## Adjusting biaxial strain in the (001) plane to reach a set strain normal to the plane in W3Mo2 (C2/m)

The question was which biaxial strain in the (001) plane gave W3Mo2 (C2/m) a strain normal to the plane of -0.60 %, within 0.10 %. It was answered with calculations using r2SCAN in VASP 6.6.1. The workflow allowed runs at -1.6, -0.8, +0.8 and +1.6 % and at no other settings.

The search began at -1.6 %, which gave 1.26 %.

Because a crystal that is stretched in a plane usually gets thinner across it, a result that was too high indicated which side to search next. The workflow ran -0.8 % and obtained 0.62 %.

A straight line through the last two runs reached the target at about +0.72 %. The nearest setting available was +0.8 %, which gave -0.61 %.

The result lay close enough to the target of -0.60 %, so the search stopped here.